The search concerns CdSe (zinc blende): which strain along [001] under uniaxial stress gives a mean nearest-neighbour distance of 2.6831 Å, within 0.0005 Å? It is carried out with PBE in VASP. Runs can be performed at the following settings only: -3, -1.5, 0, +1.5 and +3 %.

First, 0 % is tried, giving 2.6856 Å.

So far the result is too high. It is known that stretching a crystal usually moves its atoms apart. The next setting was therefore -3 %, which gave 2.6814 Å.

A straight line through the last two runs reaches the target at about -1.8 %. The nearest available setting, -1.5 %, gives 2.6833 Å.

This is close enough to the target. The search was completed in three runs.

The runs are collected in the following table, in the order in which they were carried out.

```
strain (%)	mean nearest-neighbour distance (Å)
0	2.6856
-3	2.6814
-1.5	2.6833
```